We want the share of Al replaced by Ga at which AlCdAsSe (R3m) has a mean nearest-neighbour distance of 2.5291 Å. A deviation of up to 0.0020 Å is acceptable. The calculations use PET-OMat-S in UPET. Only the settings 0, 33.3, 66.7 and 100 % are available for the calculations.

At 100 %, the calculation gives 2.5398 Å.

The first setting lies at the end of the range. Its value is too high. So the search continues on the one side that is left, with 66.7 %. This gives 2.5281 Å.

The tolerance is met. The search took two runs.

A finer estimate by interpolation puts exactly 2.5291 Å at about 69.5 %.